Which of 13 crystals of space group P6_3/mmc has a formation energy of -0.957 eV/atom, within 0.070 eV/atom? Runs with MACE-MPA-0+D3(BJ) in MACE 0.3.16 test one candidate at a time.

Table: mean nearest-neighbour distance for each candidate, from earlier calculations.

```
candidate  mean nearest-neighbour distance (Å)
KLiS2                                   2.5641
CsNiCl3                                 2.6434
WS2                                     2.4082
ScGaO3                                  1.9775
BaH2                                    2.6692
WSe2                                    2.5398
KLiSe2                                  2.7954
InTe                                    2.8140
InS                                     2.5325
YAuO2                                   2.0924
InSe                                    2.6596
NaAgCO3                                 1.6968
Cs3AgO                                  3.0379
```

For crystals of space group P6_3/mmc, earlier results link mean nearest-neighbour distance and formation energy. A larger mean nearest-neighbour distance mostly comes with a higher formation energy. The choice below follows this.

The search starts with KLiSe2. Result: -0.812 eV/atom.

Above the target. Next candidate: BaH2, with a smaller mean nearest-neighbour distance of 2.6692 Å. Result: -0.621 eV/atom.

This step went away from the target, although the rule of thumb said otherwise. So the mean nearest-neighbour distance does not explain everything. BaH2 is set aside, and the search continues. Since the value exceeds the target, we pick InS, with a smaller mean nearest-neighbour distance of 2.5325 Å. Its result is -0.618 eV/atom.

The result of InS contradicts the rule of thumb. It lies further from the target. The mean nearest-neighbour distance is not the only factor. The search goes on. We need a lower result, which points to a smaller mean nearest-neighbour distance. WS2, with 2.4082 Å, gives -0.957 eV/atom.

The result is within the tolerance. This crystal is the answer. The search took four runs.